## Effective electron mass among crystals that contain yttrium

Which of 12 crystals that contain yttrium has an effective electron mass of 0.25 mₑ, within 0.03 mₑ? The effective electron mass is calculated with PBEsol in VASP, one candidate at a time.

Below are the candidates with their band gap, taken from earlier calculations.

| candidate | structure | band gap (eV) |
|---|---|---|
| LuYBi2O6 | P3m1 | 2.13 |
| NaYCo4O8 | F-43m | 0.86 |
| Y2Sc2GaIn2N7 | Imm2 | 1.19 |
| YScBi2O6 | R3 | 2.44 |
| Y2Br3N | Ibam | 2.73 |
| Y5Ga2N7 | R3m | 0.84 |
| Li4YTaO6 | C2 | 3.96 |
| Cs2Y2S3O | Pm | 1.82 |
| YAlN2 | I4_1/amd | 1.04 |
| YSc2Al3N6 | P2/m | 0.65 |
| Y2Sc2InN5 | C2/m | 0.69 |
| Y3Au3Sb4 | I-43d | 0.60 |

The choice is guided by earlier results. For crystals that contain yttrium, a larger band gap mostly means a larger effective electron mass. The first candidate is NaYCo4O8. Its effective electron mass comes out at 0.99 mₑ. Since the result is too high, the next choice is Y3Au3Sb4, with a smaller band gap of 0.60 eV. The calculation gives 0.25 mₑ. Its result meets the target of 0.25 mₑ. This crystal is the answer.